This section looks for the biaxial strain in the (001) plane at which SiO2 (rutile) has a density of 4.14 g/cm³. A deviation of 0.01 g/cm³ is allowed. The calculations use r2SCAN in the unnamed code. Runs are possible only at the following settings: -2, -1, 0, +1 and +2 %.

I started at +1 %. This gives 4.21 g/cm³. So far the result is too high. Since stretching a crystal usually lowers its density, the next setting should be +2 %. The run with +2 % gives 4.14 g/cm³. This is within the tolerance. The search is complete.